This entry searches 13 crystals of space group R-3c for one with a density of 2.5 g/cm³, within 0.2 g/cm³. Candidates are calculated one by one with PBE in VASP.

The table lists the mean atomic mass of all candidates, known beforehand.

```
candidate	mean atomic mass (u)
Li3ReBi	83.20
Al	26.98
TaBiS3	97.22
MgGeSe3	66.77
Sn2F3	58.88
Ga3P2	54.22
In3F2	76.49
K3S2	36.28
Na3SF	24.01
PrYSe3	93.35
Ba2F3	66.33
W3C2	115.11
Ge3As2	73.55
```

For crystals of space group R-3c, mean atomic mass and density mostly rise together: a higher mean atomic mass, a higher density. This guides which candidate comes next.

TaBiS3 is calculated first. It gives 7.7 g/cm³. That is too high. So the next candidate has a lower mean atomic mass: Sn2F3, with 58.88 u. It gives 5.4 g/cm³. Above the target. A lower mean atomic mass is needed, so Al comes next, with 26.98 u. Its result is 2.6 g/cm³. This is the crystal searched for. The search ends.